For BaTiO3 (R3m), we search for the strain along [0001] under uniaxial stress that gives a minimum direct gap of 2.787 eV within 0.030 eV, using PBEsol in VASP 6.6.1. A run is possible at -3, -1.5, 0, +1.5 and +3 %, and at no setting in between or beyond.

The first run, at 0 %, gives 2.642 eV. That is too low, and one run does not show which way to go, so a second run follows at −3 %. It gives 2.358 eV. From a linear estimate through the last two points, the target lies near +1.5 %. We take +1.5 %, the nearest setting, and get 2.792 eV. This value falls within the tolerance of the target, so the search ends here after three runs.